## Among crystals that contain sulfur: which crystal has the band gap we need

We have 9 crystals that contain sulfur to choose from. We want one with a band gap of 1.77 eV, give or take 0.03 eV. Each candidate is calculated in turn with r2SCAN+rVV10 in the unnamed code. Before these calculations, the structures had been relaxed with HSE06. Each candidate comes with a known mean atomic mass, listed here:

\begin{tabular}{lrr}
\hline
candidate & structure & mean atomic mass (u) \\
\hline
Y2Cu2SeSO2 & Imma & 56 \\
AlGaCd2As2S2 & Pm & 67 \\
AlGa3Cd4As4S4 & R3m & 70 \\
YCuSO & P4/nmm & 50 \\
Al3GaCd4As4S4 & R3m & 64 \\
GaCdAsS & R3m & 72 \\
Y4Cu4Se3SO4 & I4mm & 59 \\
Y4Cu4SeS3O4 & I4mm & 53 \\
AlCdAsS & R3m & 62 \\
\hline
\end{tabular}

Among crystals that contain sulfur, a higher mean atomic mass mostly goes with a smaller band gap, according to earlier results. That helps us pick the next candidate.

1. Our first calculation is for Y4Cu4SeS3O4. It gives 1.82 eV.
2. This is too high, so we go to a crystal with a higher mean atomic mass. That is Y4Cu4Se3SO4, with 59 u. Its result is 1.73 eV.
3. From the last two results, a straight line points to a mean atomic mass of roughly 56 u. We take Y2Cu2SeSO2, with 56 u, as the closest. It gives 1.77 eV.

It meets the target within the tolerance. We have found our crystal.